The aim is to find the strain along [010] under uniaxial stress at which GaInAsP (I2_12_12_1) has a volume per atom of 24.82 Å³, to within 0.01 Å³. Each trial setting is calculated with SevenNet-0 using SevenNet. Runs are available at -1.5, -1, -0.5 and 0 % and at no other settings.

At -1.5 %, the starting point, the calculation yields 24.71 Å³.
The value obtained so far is too low. Since stretching a crystal usually gives it more volume, the next run uses -1 %, which gives 24.75 Å³.
Fitting a straight line through the last two runs, we expect the target near -0.12 %. The closest setting available is 0 %, and there the result is 24.82 Å³.
With this result inside the tolerance, we stop after three runs.